### Screening crystals of the CdI2 type for a target maximum zone-centre phonon frequency without LO shift

Among 11 crystals of the CdI2 type, the search looks for one with a maximum zone-centre phonon frequency without LO shift of 273 cm⁻¹, within 20 cm⁻¹. Each candidate is calculated separately with PBEsol in VASP. The following table lists the mean nearest-neighbour distance for each candidate, taken from earlier calculations.

```
candidate,mean nearest-neighbour distance (Å)
Nb2C,2.180
BaSi2,2.695
Co2Pd,2.457
PtRu2,2.610
WMo2,2.718
AuPd2,2.755
Cu2Rh,2.536
ZnAl2,2.791
In2Ni,2.622
Ti2N,2.072
Co2Cu,2.412
```

In crystals of the CdI2 type, the maximum zone-centre phonon frequency without LO shift is mostly lower when the mean nearest-neighbour distance is larger, as earlier results show. The search uses this trend to pick candidates.

For BaSi2, the first candidate, the result is 416 cm⁻¹. With the value too high, ZnAl2 follows, with a larger mean nearest-neighbour distance of 2.791 Å. It yields 275 cm⁻¹. With this value inside the tolerance, the crystal is the one sought, and the workflow finishes after two runs.